It is to be determined at which share of Hf replaced by Ti a density of 5.777 g/cm³ ± 0.100 g/cm³ is obtained for HfSe2 (Pca2_1). SevenNet-l3i5+D3(BJ) calculations are run in SevenNet for this. Runs can be performed at the following settings only: 0, 25, 50, 75 and 100 %.

A first run at 75 % gives 6.462 g/cm³. The value is too high. Since the direction is not yet known, 100 % is tried next, and 5.735 g/cm³ is obtained. With this, the target of 5.777 g/cm³ is met within the tolerance, and the search is ended. An exact 5.777 g/cm³ would be expected at about 98.6 %, as interpolated between the runs.